### Selecting from crystals that contain copper by density

Which of 14 crystals that contain copper has a density of 5.71 g/cm³, within 0.10 g/cm³? We calculate the density one candidate at a time with PBEsol in the unnamed code.

Already known for all candidates is the mean atomic mass, shown below.

| candidate | mean atomic mass (u) |
|---|---|
| Ta3Cu (I4/mmm) | 151.60 |
| CuScO2 (P6_3/mmc) | 35.12 |
| MnCuO2 (C2/m) | 37.62 |
| Al2Cu (P6/mmm) | 39.17 |
| CuI (wurtzite) | 95.22 |
| CuWO4 (P-1) | 51.90 |
| Cu2ZnSnS4 (I-4) | 54.93 |
| CuCrO2 (chalcopyrite) | 36.88 |
| Cu3SbS4 (I-42m) | 55.08 |
| Al3Cu (Cu3Au type) | 36.12 |
| BaCuSF (P4/nmm) | 62.98 |
| Ba2CuHgO4 (P4/mmm) | 75.35 |
| ScCu2 (I4/mmm) | 57.35 |
| Cu2Se (F-43m) | 68.69 |

Among crystals that contain copper, a higher mean atomic mass has mostly gone with a higher density in earlier results, and this guides the search.

The calculation begins with MnCuO2 and yields 5.35 g/cm³.

Too low. A higher mean atomic mass is needed, so Al2Cu (mean atomic mass 39.17 u) is calculated, giving 4.30 g/cm³.

The result of Al2Cu moved away from the target, against the rule of thumb, so the mean atomic mass is not all that counts. The search continues. Since the value lies below the target, we turn to Cu2ZnSnS4, whose mean atomic mass is higher at 54.93 u. It gives 4.70 g/cm³.

From a straight line through the last two points, the target lies at a mean atomic mass near 94.72 u. We calculate CuI (95.22 u) and obtain 6.04 g/cm³.

The linear estimate is a mean atomic mass of about 85.30 u. Ba2CuHgO4, whose mean atomic mass is 75.35 u, comes nearest and gives 7.06 g/cm³.

The step to Ba2CuHgO4 went the wrong way, showing that the mean atomic mass is not all that counts. We continue. To lower the result, the next candidate has a lower mean atomic mass: BaCuSF at 62.98 u, yielding 5.73 g/cm³.

With this result, the crystal matching 5.71 g/cm³ is found.